We search for the biaxial strain in the (110) plane that sets the density of AlP (zinc blende) to 2.298 g/cm³ within 0.005 g/cm³. Each run uses PET-OMAD-S in UPET. Calculations are available only at -1.6, -0.8, 0, +0.8 and +1.6 %.

At 0 %, the first calculation yields 2.351 g/cm³. The result to date is too high. The next step follows from the fact that stretching a crystal usually lowers its density. Setting +1.6 % gives 2.301 g/cm³. The target, 2.298 g/cm³, is thus met within the tolerance. In total the search took two runs.